Screening of crystals of four elements with respect to longitudinal speed of sound

Which of 12 crystals of four elements has a longitudinal speed of sound of 6.466 km/s, within 0.090 km/s, was determined by calculating the longitudinal speed of sound of the candidates one by one with PET-OMat-S in UPET.

The volume per atom of each candidate, as known from earlier calculations, is listed in the following table.

| candidate | structure | volume per atom (Å³) |
|---|---|---|
| Ga3AsPN | P3m1 | 18.62 |
| Ti2Co2SiGe | P-6 | 13.37 |
| TiVCrN3 | P-3m1 | 9.03 |
| HfGeSn2N4 | Cm | 15.87 |
| CdSnPbSe3 | Cm | 27.35 |
| Mg5Zn3SeS7 | P3m1 | 22.44 |
| YScIn2N4 | Pmm2 | 13.10 |
| MgHgW2O8 | P2 | 12.70 |
| TiCoNi2Si4 | Pm | 12.85 |
| Pd3Pt2RuSi3 | Pm | 14.63 |
| TiCo2NiSi2 | P2_1/c | 12.19 |
| Cr2WMoN2 | P4mm | 10.68 |

Candidates were selected with the help of earlier results for crystals of four elements, which show that a larger volume per atom mostly coincides with a lower longitudinal speed of sound.

For TiCoNi2Si4, the first candidate, the longitudinal speed of sound was calculated as 6.191 km/s.

The value being below the target, the next candidate was TiCo2NiSi2, which has a smaller volume per atom (12.19 Å³). It gave 6.462 km/s.

Since this result lies within the tolerance, the search was concluded with this crystal.